At which biaxial strain in the (0001) plane does the band gap of GaIn3Te2S2 (P3m1) reach 0.872 eV, within 0.002 eV? We answer this with calculations using r2SCAN+D3(BJ) in GPAW. Only a fixed set of settings is available. These are -0.75, 0, +0.75 and +1.5 %.

The first run is at 0 %. It gives 0.865 eV. Too low so far. A single run cannot show the direction. We therefore try -0.75 %, which gives 0.871 eV. This value is close enough to the target. No further runs are needed.